We wish to know the strain along [111] under uniaxial stress at which the mean nearest-neighbour distance of BaTiO3 (cubic perovskite) comes to 2.128 Å, give or take 0.001 Å. Calculations with PBEsol, carried out in the unnamed code, will settle the question. The calculations can be carried out only at the following settings: -3.6, -2.4, -1.2 and 0 %.

A first calculation at 0 % yields 2.149 Å. As the current value is too high and stretching a crystal usually moves its atoms apart, the search moves to -2.4 %. This gives 2.135 Å. From a linear estimate, about -3.6 % should hit the target. The closest available setting is -3.6 %, and its result is 2.128 Å. This is within the tolerance, so the search stops here.

Below, the runs just described are set out in the order in which they were carried out.

| strain (%) | mean nearest-neighbour distance (Å) |
|---|---|
| 0 | 2.149 |
| -2.4 | 2.135 |
| -3.6 | 2.128 |